Search for the thickness of a film with (110) faces that gives TiRu (CsCl type) a target density of states near the Fermi level

Sought: the thickness of a film with (110) faces at which the density of states near the Fermi level of TiRu (CsCl type) reaches 0.68 states/eV per atom, within 0.01 states/eV per atom. This is answered by calculations with PBEsol in FLEUR. Prior to these calculations, all structures had been relaxed with r2SCAN. The available settings are limited to 6.5, 8.6, 10.8 and 12.9 Å.

First, 8.6 Å is tried, giving 0.72 states/eV per atom.

Too high. Since one run does not show which way to go, 12.9 Å is tried next and gives 0.63 states/eV per atom.

The target is enclosed by the runs at 8.6 Å and 12.9 Å, so 10.8 Å is run next and gives 0.69 states/eV per atom.

With this, the target of 0.68 states/eV per atom is matched within the tolerance. The search ends here.